**Pressure required for a given Fermi velocity of GeSn (I-4m2)**

The aim is to find the pressure at which the Fermi velocity of GeSn (I-4m2) reaches 12.851 ×10⁵ m/s, within 0.030 ×10⁵ m/s. This is determined by calculations with PBEsol in GPAW. Calculations are available only at 0, 2, 4 and 6 GPa.

An initial calculation at 0 GPa resulted in 12.610 ×10⁵ m/s.

The first run was made at the extreme end of the available settings, and its result was too low. Only settings on one side therefore remain, and 4 GPa was taken next. It gave 13.082 ×10⁵ m/s.

A linear estimate from the last two results places the target near 2.0 GPa. The closest available setting is 2 GPa, which gave 12.864 ×10⁵ m/s.

With this result inside the tolerance, the search was concluded after three runs.